Target: a band gap of 3.9 eV, within 0.2 eV, among 9 crystals of space group P3m1 that contain oxygen. Candidates are run one by one with PBE in Quantum ESPRESSO.

Earlier calculations give the following formation energy for the candidates.

```
candidate     formation energy (eV/atom)
LaTiBi2O6                          −1.93
Ba2SrZr2SnO9                       −2.89
LiYSeO                             −2.16
Cs2KScV2O8                         −2.55
MgSn2O3                            −1.43
LaYO3                              −3.42
MgZn3O4                            −1.72
ZnCuO2                             −0.89
TaWCO                              −0.48
```

Earlier results for crystals of space group P3m1 that contain oxygen show that those with a higher formation energy mostly have a smaller band gap. This guides the choice here.

LaTiBi2O6 is run first and yields 0.0 eV. The result falls short, so the search moves to a lower formation energy: Ba2SrZr2SnO9 (−2.89 eV/atom) yields 3.9 eV. This is the crystal that was sought, and the search ends.